Task: among 12 crystals of space group R-3m, find one with a density of 16.462 g/cm³ ± 0.400 g/cm³. Each candidate is calculated separately with PW91 in SIESTA 5.4.2. For all candidates, the mean atomic mass is known in advance:

| candidate | mean atomic mass (u) |
|---|---|
| ScGaP2 | 44.16 |
| AlAg | 67.43 |
| Mg2Ga3InO8 | 35.76 |
| ZrHfC2 | 73.43 |
| Li5Zr2 | 31.02 |
| W3Mo | 161.87 |
| AlCuO2 | 30.63 |
| TlBiSe2 | 142.83 |
| In2SeN | 80.65 |
| HfTaC2 | 95.87 |
| ScGaAs2 | 66.13 |
| TiZn | 56.62 |

Earlier results for crystals of space group R-3m show that those with a higher mean atomic mass mostly have a higher density. This guides the choice of candidates.

1. The calculation for ScGaP2, the first candidate, yields 3.980 g/cm³.
2. The value falls short of the target, so the next candidate has a higher mean atomic mass. W3Mo, at 161.87 u, gives 16.670 g/cm³.

It meets the target 16.462 g/cm³, and the search ends with this crystal.